To find a crystal among 11 crystals of three elements with a mean nearest-neighbour distance of 2.556 Å (within 0.030 Å), candidates were calculated one after another at the PBE level using CP2K 2026.2. The table below gives the known mean atomic mass for all candidates.

```
candidate,structure,mean atomic mass (u)
LuAlO3,R-3c,49.99
LaAlO3,R-3,42.78
LiTaO3,R-3,47.18
Lu3InN,Pm-3m,130.75
TaBC2,P3m1,53.95
MgCdS2,R-3m,50.21
TiIrO3,R3c,57.62
LaAlO3,C2/m,42.78
Hf2TiO6,Immm,55.65
TiWO4,Pnc2,49.28
BaPtAs,P2_13,135.78
```

Among crystals of three elements, a higher mean atomic mass has mostly gone with a larger mean nearest-neighbour distance in earlier results, and the choice of candidates is guided by this. For the first candidate, LaAlO3 (C2/m), the calculation gives 1.999 Å. Being too low, this led us to a candidate with a higher mean atomic mass, namely Lu3InN (130.75 u), for which the calculation gives 2.537 Å. After two runs, Lu3InN yields 2.537 Å, which satisfies the target.